# Search over biaxial strain in the (001) plane for a target volume per atom of In4SbAs3 (Amm2)

For In4SbAs3 (Amm2), the biaxial strain in the (001) plane is varied until the volume per atom comes to 29.212 Å³ within 0.090 Å³. Method: PBEsol, program: VASP. Calculations can be carried out at -4.5, -3, -1.5 and 0 % and at no other settings.

Run 1, at 0 %: 29.820 Å³. Result so far: too high. It is known that stretching a crystal usually gives it more volume. Accordingly, -1.5 % was run next and gave 29.409 Å³. The last step went the right way but not far enough, so -3 % is tried next. It gives 28.973 Å³. The results for the neighbouring settings -3 % and -1.5 % enclose the target of 29.212 Å³, but neither lies within the tolerance, so no suitable setting was found. The nearer of the two is -1.5 %, which gave 29.409 Å³. Interpolating linearly, the target is reached at about -2.2 %.